## The mean nearest-neighbour distance of Al2InSbAs2 (Imm2) as a function of strain along [010] under uniaxial stress

The aim was to find the strain along [010] under uniaxial stress at which the mean nearest-neighbour distance of Al2InSbAs2 (Imm2) came to 2.5139 Å, within 0.0008 Å. The runs used LDA in CP2K 2026.2. Only a fixed set of settings was available for the simulations: -0.8, 0, +0.8 and +1.6 %.

The search began at 0 %, which gave 2.5023 Å. With the current value too low, the search drew on a basic fact: stretching a crystal usually moves its atoms apart. Following it, the next run was made at +0.8 % and gave 2.5079 Å. A linear estimate from the last two runs put the target near +1.66 %, so the run was made at +1.6 %, the closest setting available. It gave 2.5136 Å. That was close enough to 2.5139 Å, and the search ended after three runs.